This section searches 9 crystals of space group R3m for one with a maximum zone-centre phonon frequency without LO shift of 556.18 cm⁻¹ within 10.00 cm⁻¹. Each candidate's maximum zone-centre phonon frequency without LO shift is calculated in turn with MACE-MPA-0, using MACE 0.3.16. The bulk modulus of each candidate is known from earlier calculations and is listed below.

| candidate | bulk modulus (GPa) |
|---|---|
| AlGa7As6N2 | 71.7 |
| SrCaPt3O8 | 112.3 |
| InBiSbAs | 43.2 |
| Al2In3Sb4P | 47.4 |
| HfAlWC | 184.2 |
| Li4ZnIn2Co | 46.3 |
| Ge5Sn4Pb | 42.2 |
| CdSnP2 | 53.1 |
| Al4Ag3 | 80.2 |

Among crystals of space group R3m, a higher bulk modulus has mostly gone with a higher maximum zone-centre phonon frequency without LO shift in earlier results. This trend is used to choose which candidate to try. Starting with Li4ZnIn2Co gives a maximum zone-centre phonon frequency without LO shift of 369.86 cm⁻¹. Since the result is below the target, SrCaPt3O8 is chosen next for its higher bulk modulus of 112.3 GPa. Its result is 559.72 cm⁻¹. SrCaPt3O8 meets the target with 559.72 cm⁻¹, after two runs.